Finding the pressure that gives Nb2AlC (P6_3/mmc) a specified mean nearest-neighbour distance

This problem asks for the pressure that brings the mean nearest-neighbour distance of Nb2AlC (P6_3/mmc) to 2.337 Å, within 0.001 Å. Each run is a PBE calculation in VASP. Calculations can be carried out only at the following settings: 0, 2, 4 and 6 GPa.

Starting at 4 GPa, the calculation gives 2.343 Å.
With the value too high, the choice of the next setting follows from physics: pressure usually brings the atoms closer together. The run at 6 GPa gives 2.336 Å.
This result is acceptable within the tolerance, which ends the search.